**Tuning the mean nearest-neighbour distance of In2AsP (Cm) through the strain along [100] under uniaxial stress**

Our task concerns In2AsP (Cm). We look for the strain along [100] under uniaxial stress at which its mean nearest-neighbour distance is 2.587 Å, within 0.001 Å. The calculations use GFN1-xTB and run in tblite. Only the following settings can be chosen for a run: -2, -1, 0, +1 and +2 %.

We begin at 0 %. The first run gives 2.594 Å.

The current value is too high. Here the physics helps, since stretching a crystal usually moves its atoms apart. The next setting is therefore -1 %. It gives 2.591 Å.

A linear estimate from the last two runs points to about -2.3 %. We cannot use that exact value. The closest setting is -2 %, and it gives 2.587 Å.

We have hit the target within the tolerance. The search is over.